The task is to find the biaxial strain in the (001) plane at which CoSbO3 (P4mm) has a strain normal to the plane of 0.628 %, to within 0.100 %. Each run uses rev-vdW-DF2 in VASP 6.6.1. Runs can only be done at -1.6, -0.8, +0.8 and +1.6 %. Nothing in between is available.

At -1.6 %, the first calculation yields 1.323 %. We know that a crystal that is stretched in a plane usually gets thinner across it. With the value so far too high, the next setting to try is -0.8 %. It gives 0.675 %. This meets the tolerance, which ends the search after two runs.